The task is to find which of 11 films with (001) faces that contain fluorine has an ionisation energy of 2.4 eV, within 0.2 eV. The ionisation energy is calculated for one candidate at a time with r2SCAN in the unnamed code. For each candidate, the band gap from earlier calculations is given in the following table.

| candidate | crystal structure | film | band gap (eV) |
|---|---|---|---|
| Sr10Br2N5F3(001) | – | 13 Å, Br at the surface | 1.37 |
| Rb3B3H8F4(001) | – | 10 Å, F at the surface | 5.97 |
| Li2TiF6(001) | P4_2/mnm | 13.6 Å | 5.14 |
| Sr10H2N5F3(001) | – | 13 Å, H at the surface | 1.47 |
| LiAgF4(001) | P2_1/c | 4.0 Å | 2.03 |
| RbF(001) | rock salt | 14.4 Å | 5.71 |
| NaMgF3(001) | Pnma | 5.4 Å | 6.54 |
| Sr2NF(001) | – | 13 Å, F at the surface | 1.17 |
| LiCu2F5(001) | Cmcm | 14.6 Å | 0.79 |
| SrGeF6(001) | Fm-3m | 12.6 Å | 6.84 |
| Sr10N5Cl2F3(001) | – | 13 Å, Cl at the surface | 1.50 |

The selection relies on a trend seen in earlier results for films with (001) faces that contain fluorine: a larger band gap mostly accompanies a higher ionisation energy.

The first calculation, for NaMgF3(001), gives 8.2 eV. As the result lies above the target, Sr2NF(001) is chosen next for its smaller band gap of 1.17 eV. It yields 2.5 eV. This meets the target within the tolerance, and the crystal sought is thus identified.